Here the question is which of 15 crystals of three elements has a transverse speed of sound of 1.281 km/s, within 0.100 km/s. To answer it, I calculate the transverse speed of sound with PET-OMAD-S in UPET, one crystal at a time.

The table shows the mean nearest-neighbour distance of the candidates, taken from earlier calculations.

```
candidate	structure	mean nearest-neighbour distance (Å)
TaNbMo2	Cmm2	2.71
Y3AgIr2	P-3m1	2.95
SrTaO3	cubic perovskite	2.18
Be3Cd5Te8	Cm	2.58
La4PS3	Pm-3m	2.93
Zn2CdS3	I-4m2	2.36
YZnPb	half-Heusler	2.88
Zn4SeO3	P-43m	2.06
ZrCO4	I4_1/amd	1.52
B4Sb3As	P-43m	2.17
Al2GaN3	P3m1	1.90
Cu3AuSn4	P-6m2	2.60
Ta3Nb3Al2	R32	2.65
Pb4Se3S	Pm-3m	3.03
K3NaI4	Pm-3m	3.44
```

I choose the next candidate using a trend from earlier results: in crystals of three elements, a larger mean nearest-neighbour distance mostly comes with a lower transverse speed of sound. I begin the search with SrTaO3 and obtain a transverse speed of sound of 3.018 km/s. To bring the value down, I go to a crystal with a larger mean nearest-neighbour distance: Y3AgIr2 (2.95 Å). It gives 1.952 km/s. From the last two results, a straight line suggests a mean nearest-neighbour distance near 3.43 Å. I take K3NaI4, the nearest of those left at 3.44 Å, and obtain 1.358 km/s. So this is the crystal the search was after, and I stop here.